Using r2SCAN+rVV10 in the unnamed plane-wave code, I compute the effective hole mass of one candidate after another among 10 crystals of three elements until one is at 0.687 mₑ to within 0.030 mₑ. Here is the minimum direct gap of each candidate, as known from earlier work:

\begin{tabular}{lrr}
\hline
candidate & structure & minimum direct gap (eV) \\
\hline
CdSnO2 & P4mm & 1.25 \\
ScInTe3 & Cmc2\_1 & 0.84 \\
WMoO6 & Pmn2\_1 & 2.66 \\
Al6AsN5 & R32 & 1.05 \\
Ga2Ge2O5 & P-3m1 & 1.10 \\
AlGa5As6 & R3 & 1.13 \\
BaTiO3 & cubic perovskite & 2.29 \\
Si7GeC8 & R3m & 3.16 \\
SiSnS4 & P-4m2 & 1.95 \\
WMoS4 & P-6m2 & 1.58 \\
\hline
\end{tabular}

Among crystals of three elements, a larger minimum direct gap has mostly gone with a larger effective hole mass in earlier results, so I let that guide the choice.

First run: AlGa5As6, with an effective hole mass of 0.176 mₑ.

Below target. Next candidate: SiSnS4, minimum direct gap 1.95 eV, which is larger. It gives 1.053 mₑ.

By a straight line through the last two points, the target lies at a minimum direct gap of about 1.61 eV. Of the candidates left, WMoS4 is closest with 1.58 eV. It gives 0.707 mₑ.

That matches 0.687 mₑ within tolerance, so I have my crystal.